This search looked for a crystal among 12 crystals of space group I4mm whose density was 5.72 g/cm³ to within 0.20 g/cm³. Each candidate was calculated separately with PBE in GPAW. Each candidate is listed below with its mean atomic mass, which was known before the search.

```
candidate      mean atomic mass (u)
PdPt3Si4                        100
CoCuRu                           75
TaNbS5                           62
BaGaNi2Si                        71
CeCu2SiGe                        74
LaCo2SiGe                        71
CoNiCu                           60
NaLaVO4                          40
Ti2GePbO6                        47
SrTi2PbO6                        49
ZrHf2TiCu4Si8                    61
HfWO5                            63
```

In earlier results for crystals of space group I4mm, a higher density was mostly found where the mean atomic mass was higher. This trend guided the search. The search began with TaNbS5, whose density came out as 2.99 g/cm³. Being too low, the value called for a crystal with a higher mean atomic mass. CoCuRu, at 75 u, was chosen and gave 10.08 g/cm³. The result was above the target, so the next candidate had a lower mean atomic mass. This was HfWO5 (63 u), which gave 5.33 g/cm³. The result was below the target, so the next candidate had a higher mean atomic mass. This was BaGaNi2Si (71 u), which gave 5.79 g/cm³. With a result within the tolerance around the target of 5.72 g/cm³, this crystal was taken as the match after four runs.